A target net spin moment per atom among films with (110) faces that contain copper

The target is a net spin moment per atom of 1.172 μB, with a tolerance of 0.060 μB, and the candidates are 10 films with (110) faces that contain copper. Their net spin moment per atom is calculated one by one with PBE in GPAW.

Earlier calculations give the mean nearest-neighbour distance for each candidate, as shown in the following table.

```json
[
  {"candidate": "NiCuRu(110)", "crystal structure": "I4mm", "film": "7.3 Å", "mean nearest-neighbour distance (Å)": 2.48},
  {"candidate": "Co2Cu(110)", "crystal structure": "I4/mmm", "film": "7.2 Å", "mean nearest-neighbour distance (Å)": 2.41},
  {"candidate": "Mn3Cu2Pt5Sb5(110)", "crystal structure": "–", "film": "11 Å, Cu at the surface", "mean nearest-neighbour distance (Å)": 2.61},
  {"candidate": "Fe2CoCu(110)", "crystal structure": "Pmmm", "film": "8.3 Å", "mean nearest-neighbour distance (Å)": 2.46},
  {"candidate": "Ti2Cu5Au3(110)", "crystal structure": "–", "film": "10 Å, Ti at the surface", "mean nearest-neighbour distance (Å)": 2.67},
  {"candidate": "CoCu2Ag(110)", "crystal structure": "P4/mmm", "film": "7.6 Å", "mean nearest-neighbour distance (Å)": 2.50},
  {"candidate": "Fe3Ni5Cu2(110)", "crystal structure": "–", "film": "9 Å, Cu at the surface", "mean nearest-neighbour distance (Å)": 2.48},
  {"candidate": "YZr2Cu3(110)", "crystal structure": "–", "film": "7 Å, Zr at the surface", "mean nearest-neighbour distance (Å)": 2.83},
  {"candidate": "Fe2NiCu(110)", "crystal structure": "P4/mmm", "film": "3.6 Å", "mean nearest-neighbour distance (Å)": 2.42},
  {"candidate": "MnZn2Cu(110)", "crystal structure": "P4/mmm", "film": "3.8 Å", "mean nearest-neighbour distance (Å)": 2.60}
]
```

Earlier results suggest a useful rule for films with (110) faces that contain copper: where the mean nearest-neighbour distance is larger, the net spin moment per atom is mostly smaller. The search followed this rule in choosing candidates.

1. The first calculation is made for Mn3Cu2Pt5Sb5(110) and gives 0.837 μB.
2. This is too low, so a crystal with a smaller mean nearest-neighbour distance is tried next: CoCu2Ag(110), whose mean nearest-neighbour distance is 2.50 Å. It gives 0.408 μB.
3. The calculation for CoCu2Ag(110) departs from the expected trend and moves away from the target. This indicates that other factors besides the mean nearest-neighbour distance play a part. The search continues with the remaining candidates. Since the result lies below the target, the next candidate should have a smaller mean nearest-neighbour distance. This is Co2Cu(110), with 2.41 Å, and its calculation gives 1.144 μB.

This value meets the target within the tolerance, so this crystal is the one being looked for.